This entry searches 13 crystals of space group Amm2 that contain nitrogen for one with a minimum direct gap of 4.0 eV, within 0.1 eV. Each candidate is calculated in turn with HSE06@PBE in GPAW. The structures used here come from an earlier relaxation with PBE+D3(BJ).

The mean atomic mass of each candidate is already known and listed below.

```
candidate	mean atomic mass (u)
Al2B4P3N3	19.35
Ga2B4P3N3	26.47
InAlN2	42.45
Al3B3P2N4	19.28
In2B4P3N3	33.99
Al2B4PN5	16.52
GaB5PN5	18.73
Al2InBN4	29.45
Al2B4SbN5	24.08
Al2GaBN4	23.82
Al2B4AsN5	20.18
AlB2N3	15.10
AlB5PN5	15.17
```

As a guide, earlier results show that crystals of space group Amm2 that contain nitrogen with a higher mean atomic mass mostly have a smaller minimum direct gap.

1. First up is GaB5PN5, with a result of 2.1 eV.
2. That is too low, so the next candidate has a lower mean atomic mass: AlB2N3, with 15.10 u. It gives 4.0 eV.

This is the crystal that was being looked for, so the search ends here.